This search looks for a crystal with a substitution energy of 1.1 eV, within 0.1 eV, among 10 indium-doped crystals. Each candidate is calculated separately with PBE as implemented in VASP. The distance to the site's neighbours of each candidate is known from earlier calculations and is listed below.

```
candidate,crystal structure,defect,mean distance to neighbours (Å)
AlN,zinc blende,"In-doped, cell of 54 atoms",2.1085
Co4Si3Ge,R3,"In-doped, cell of 32 atoms",2.6654
AlGa5Sb6,Cm,"In-doped, cell of 24 atoms",2.8187
LiMg2Pt,R-3m,"In-doped, +2% biaxial strain in the (111) plane, cell of 32 atoms",2.8998
Ga2CdO4,spinel,"In-doped, cell of 28 atoms",2.1927
Zn3CdSe4,P-43m,"In-doped, cell of 32 atoms",2.6720
SiPbC2,P-4m2,"In-doped, cell of 32 atoms",2.2511
HfNbO4,P-4m2,"In-doped, cell of 24 atoms",2.2257
Ge3N4,Fd-3m,"In-doped, cell of 28 atoms",2.0927
IrWO4,Cmmm,"In-doped, cell of 24 atoms",2.1762
```

The selection relies on a trend seen in earlier results for indium-doped crystals: a larger distance to the site's neighbours mostly accompanies a lower substitution energy.

In-doped Ge3N4 is calculated first. Its substitution energy is 2.0 eV. This is above the target, so a crystal with a larger distance to the site's neighbours is taken next: In-doped HfNbO4, with a distance to the site's neighbours of 2.2257 Å. It gives 4.3 eV. For In-doped HfNbO4, the result departs from the target instead of approaching it. This indicates that the distance to the site's neighbours does not account for everything. The search continues nonetheless. With the value too high, the next choice is In-doped AlGa5Sb6, whose distance to the site's neighbours of 2.8187 Å is larger. The calculation gives 0.2 eV. The last two results, taken on a straight line, reach the target at a distance to the site's neighbours of approximately 2.6885 Å. The candidate closest to this value is In-doped Zn3CdSe4 (2.6720 Å), for which the result is 1.0 eV. With this result the target of 1.1 eV is met within the tolerance, and the search among the crystals ends here.